Finding a crystal with a wanted maximum zone-centre phonon frequency without LO shift among crystals that contain scandium

We search 15 crystals that contain scandium for a maximum zone-centre phonon frequency without LO shift of 820.35 cm⁻¹, within 10.00 cm⁻¹. Candidates are calculated one by one with PET-MAD-S 1.6 in UPET. The table below shows the mean nearest-neighbour distance of each candidate, as found in earlier calculations.

| candidate | mean nearest-neighbour distance (Å) |
|---|---|
| Sc2Cu3Ru3C2 (P4mm) | 2.1288 |
| Y2ScGaN4 (P2/m) | 2.2637 |
| ScInN2 (R3m) | 2.1195 |
| YSc2F9 (Cmmm) | 2.0313 |
| Sc3SnB (Pm-3m) | 2.5148 |
| ScAl2In3N6 (P31m) | 1.9874 |
| Na2LiSc3S6 (P2/m) | 2.5524 |
| Y3Sc4N7 (R-3m) | 2.3159 |
| Sc4Te2Se (R-3m) | 2.8428 |
| Sc3InN (Pm-3m) | 2.4111 |
| ScAlIn2N4 (Cm) | 2.0077 |
| Sc2Al3InN6 (Amm2) | 2.0406 |
| Sc2InB2N5 (Immm) | 1.8896 |
| YSc2N3 (P-3m1) | 2.2981 |
| ScTiCN (R3m) | 2.1797 |

Earlier results on crystals that contain scandium show mean nearest-neighbour distance and maximum zone-centre phonon frequency without LO shift moving in opposite directions in most cases. So a larger mean nearest-neighbour distance points to a lower maximum zone-centre phonon frequency without LO shift.

We start with Sc3SnB, which gives 497.55 cm⁻¹. This lies below the target. We move to a smaller mean nearest-neighbour distance and pick ScAlIn2N4 (2.0077 Å). It gives 663.83 cm⁻¹. Since the value is too low, the next candidate has a smaller mean nearest-neighbour distance. That is Sc2InB2N5, with 1.8896 Å. Its result is 816.74 cm⁻¹. The target was 820.35 cm⁻¹, and this crystal meets it. We stop after three runs.